Looking among 11 crystals of space group Pmmm that contain tungsten for a formation energy of −0.112 eV/atom within 0.020 eV/atom. Formation energy is calculated for one candidate at a time, with PBEsol in GPAW.

The mean nearest-neighbour distance of each candidate is known from earlier calculations.

```
candidate   mean nearest-neighbour distance (Å)
Ru3W                                     2.6710
Re7W                                     2.7289
HfNi2W                                   2.6176
TiTaW2                                   2.7452
WMoB8                                    1.8646
Ti3WSi4                                  2.5588
CoNiIrW                                  2.5739
NbWMo2Ge8                                2.6853
TiTaW6                                   2.7304
Zr2Al12WMo                               2.7230
Ta3Nb3W2                                 2.7965
```

In earlier results for crystals of space group Pmmm that contain tungsten, the formation energy is mostly higher when the mean nearest-neighbour distance is larger. This is used to pick candidates. The first candidate, WMoB8, gives −0.187 eV/atom. That is too low, so the next candidate has a larger mean nearest-neighbour distance: CoNiIrW, with 2.5739 Å. It gives −0.120 eV/atom. It is within tolerance, so this is the crystal sought.